Among 11 crystals that contain germanium, we seek a formation energy of −0.81 eV/atom, within 0.10 eV/atom. Each trial is one SevenNet-l3i5 calculation in SevenNet.

Start from volume per atom, known for each candidate from earlier calculations.

```
candidate	structure	volume per atom (Å³)
Hf2SiGeO8	C222	12.0
GeCO4	P4/nbm	8.3
NaGe	Fd-3m	22.6
RhGe	Pnma	15.6
In2Ge2Te4S	Cm	30.3
Cu2AgGe	Pm	14.7
Si5Ge	Cmc2_1	22.6
BaZr2GeO6	Pmm2	15.2
Ti3Co3Si2Ge	P-62m	13.2
Ge2TeS	P4/mmm	24.0
SiGeO4	P2	13.8
```

Use the trend found earlier for crystals that contain germanium: a larger volume per atom mostly means a higher formation energy.

The first candidate is Hf2SiGeO8, with a formation energy of −2.68 eV/atom. Since the value is too low, NaGe follows, its volume per atom being larger at 22.6 Å³. It yields −0.02 eV/atom. Since the value is too high, RhGe follows, its volume per atom being smaller at 15.6 Å³. It yields −0.56 eV/atom. A linear estimate places the target at about 12.4 Å³ in volume per atom. Of the remaining crystals, Ti3Co3Si2Ge (13.2 Å³) is nearest. Result: −0.75 eV/atom. This crystal meets the tolerance and ends the search.